The aim is to find the share of Al replaced by B that brings the longitudinal speed of sound of Al6P5N (P31m) to 8.87 km/s, to within 0.20 km/s. Calculations use PET-MAD-S 1.6 in UPET. We can run at 0, 33.3, 66.7, 83.3 and 100 % only.

We start at 0 % and obtain 8.31 km/s. Since the opening run used a limiting setting and its value was too low, only one side is left to try. Running 33.3 % next gives 8.87 km/s. This lies within the tolerance of the target, so the search ends after two runs.